Locating the pressure at which La2Al6AuPt (Cm) reaches a set mean nearest-neighbour distance

For La2Al6AuPt (Cm), which pressure brings the mean nearest-neighbour distance to 2.615 Å, within 0.001 Å? Each trial is a PBEsol calculation in Quantum ESPRESSO 7.5. The available settings are 0, 1, 2 and 4 GPa. There are no runs at any other setting.

The first calculation, at 0 GPa, yields 2.623 Å.

Current value: too high. The physics says that pressure usually brings the atoms closer together, so the next setting is 1 GPa, and it yields 2.616 Å.

That meets the target of 2.615 Å within the tolerance, which ends the search.